The aim is a volume per atom of 11.56 Å³ (tolerance 0.01 Å³) for Fe6Co (C2/m), to be reached by adjusting the strain along [001] under uniaxial stress. All runs are carried out with LAMMPS at the MEAM level. Calculations are available only at the settings -1.5, -1, -0.5 and 0 %.

The search is begun at 0 %, where 11.65 Å³ is found. The current value being too high, the next setting is taken on the side indicated by the fact that stretching a crystal usually gives it more volume. At -1 %, 11.58 Å³ is found. A straight line through the last two runs reaches the target at about -1.29 %. The nearest available setting, -1.5 %, gives 11.55 Å³. The result agrees with the target, 11.56 Å³, to within the tolerance. The search is therefore stopped.